**The mean nearest-neighbour distance across crystals of space group R-3m and the search for a target value**

Which of 11 crystals of space group R-3m has a mean nearest-neighbour distance of 2.8858 Å, within 0.0400 Å? The mean nearest-neighbour distance is calculated for one candidate at a time with PBEsol in VASP 6.6.1. The mean atomic mass of each candidate is already known and is listed below.

\begin{tabular}{lr}
\hline
candidate & mean atomic mass (u) \\
\hline
LiCd & 59.7 \\
Zr3Hf2N5 & 70.1 \\
NaAs3 & 61.9 \\
Ba2NCl & 81.0 \\
Li2VMn3O8 & 25.5 \\
LuGaN2 & 68.2 \\
Cu3Au3Sn2 & 127.4 \\
Li2TaCo3O8 & 35.7 \\
Sc2Al2GaN5 & 28.4 \\
Rb3Lu2P3 & 87.4 \\
Co2Ni2Pt & 86.1 \\
\hline
\end{tabular}

Earlier results for crystals of space group R-3m show a tendency for the mean nearest-neighbour distance to be larger when the mean atomic mass is higher. This is used to guide the selection.

We start with Li2VMn3O8, which gives 1.9267 Å. The result lies below the target. Moving to a higher mean atomic mass, we calculate Rb3Lu2P3 (mean atomic mass 87.4 u) and find 2.9229 Å. For Rb3Lu2P3 we obtain 2.9229 Å, which meets the target after two runs.